Which biaxial strain in the (0001) plane gives SiC (wurtzite) the volume per atom we want

Using PBEsol in GPAW 26.7.0, we look for the biaxial strain in the (0001) plane at which SiC (wurtzite) reaches a volume per atom of 10.54 Å³, allowing 0.02 Å³ either way. Runs can only be done at the following settings: -0.8, 0, +0.8 and +1.6 %.

Our first run is at -0.8 %, with a result of 10.25 Å³. So far the result is too low. The physics helps here: stretching a crystal usually gives it more volume. Following that, we go to +0.8 %, which gives 10.54 Å³. That lands within the tolerance, so we are done after two runs.